The aim is to find the biaxial strain in the (001) plane at which the density of Sn3Pb5Se8 (P2/m) reaches 7.525 g/cm³ within 0.020 g/cm³. Each run uses r2SCAN in VASP. Only the settings -2, -1, 0, +1 and +2 % are available for calculation.

The first run, at +2 %, gives 7.132 g/cm³. The last result was too low. The relevant physical fact is that stretching a crystal usually lowers its density. Accordingly, +1 % was chosen next. This run gave 7.225 g/cm³.

A linear estimate gives about -2.2 %. The nearest setting that can be used is -2 %. It gives 7.520 g/cm³. This is within the tolerance. The search is complete.